## Finding the biaxial strain in the (0001) plane at which GdYO2 (R3m) reaches a target volume per atom

Using PBE in VASP, we searched for the biaxial strain in the (0001) plane at which the volume per atom of GdYO2 (R3m) equalled 18.76 Å³ within 0.05 Å³. The available settings were -2, -1, 0, +1 and +2 %, and no calculations were made between or beyond them.

At 0 %, the first calculation gave 19.03 Å³.

At this stage the value was too high. It is known that stretching a crystal usually gives it more volume. The search therefore continued with −1 %, and the result was 18.79 Å³. With the result inside the tolerance around the target of 18.76 Å³, the search finished after two runs.